This entry records a search over biaxial strain in the (0001) plane for Fe2Ni3 (R-3m). The target is a maximum atomic spin moment of 2.478 μB, within 0.007 μB, and each run is a PBEsol calculation in FLEUR. The available runs cover -0.75, 0, +0.75 and +1.5 % and nothing in between.

Starting at 0 %, I obtain 2.404 μB. Since the result is too low and one point gives no direction, I add a run at +0.75 %. It gives 2.462 μB. The value moved toward the target but not enough, so I try +1.5 %, further along. It gives 2.498 μB. No available setting hits the target of 2.478 μB within the tolerance. It lies between the results of +0.75 % and +1.5 %, which are next to each other. Of these two, +0.75 % comes closest, giving 2.462 μB. By a straight line between them, the target would be reached at about +1.08 %.